## Which of the crystals that contain titanium has the wanted effective electron mass

This entry searches 11 crystals that contain titanium for one with an effective electron mass of 3.0 mₑ, allowing 0.1 mₑ. I calculate candidates in turn with r2SCAN, using VASP 6.6.1.

The following table shows the minimum direct gap of the candidates, as obtained in earlier calculations.

| candidate | structure | minimum direct gap (eV) |
|---|---|---|
| Sc2Ti2O7 | Fd-3m | 2.831 |
| ZrHfTiGeO8 | I-4 | 3.943 |
| Ti2SiSnO8 | Imm2 | 2.078 |
| SrCaTi2O6 | Cmmm | 2.600 |
| TiPbBi2O6 | Pmm2 | 1.993 |
| ZrTiSe4 | Pmmn | 0.521 |
| Sr3Hf2TiO9 | P4/mmm | 2.618 |
| Ti5SiN8 | F-43m | 0.728 |
| TiInAu | half-Heusler | 0.953 |
| Mg2TiSiO6 | R3 | 3.962 |
| Hf3TiO8 | I-42m | 3.975 |

The choice is guided by earlier results for crystals that contain titanium. In these, crystals with a larger minimum direct gap mostly also have a larger effective electron mass.

1. I start with Mg2TiSiO6, which gives 2.4 mₑ.
2. Too low, so I pick Hf3TiO8, whose minimum direct gap is larger at 3.975 eV. Its result is 3.0 mₑ.

The search is complete after two runs, since this crystal is the one that was looked for.